Our aim was to locate the pressure at which MgZnGeSb2 (P-6m2) has a lattice parameter a of 4.2324 Å, allowing a deviation of 0.0030 Å, and we did this through a series of r2SCAN calculations in VASP. The calculations could only be carried out at 0, 0.5, 1 and 1.5 GPa, so the answer has to be read from these settings.

The first run, at 0 GPa, gave 4.2497 Å.
Since pressure usually shortens the lattice parameters, and the value found so far was too high, the search shifted to 1 GPa, where the result was 4.2166 Å.
From a linear estimate based on the last two runs we expected the target at about 0.52 GPa, so we ran at 0.5 GPa, the closest setting available, and obtained 4.2339 Å.
That is close enough to the target of 4.2324 Å, and no further runs were needed.

All of the runs described above appear in the next table, listed in the sequence in which they were made.

\begin{tabular}{lr}
\hline
pressure (GPa) & a (Å) \\
\hline
0 & 4.2497 \\
1 & 4.2166 \\
0.5 & 4.2339 \\
\hline
\end{tabular}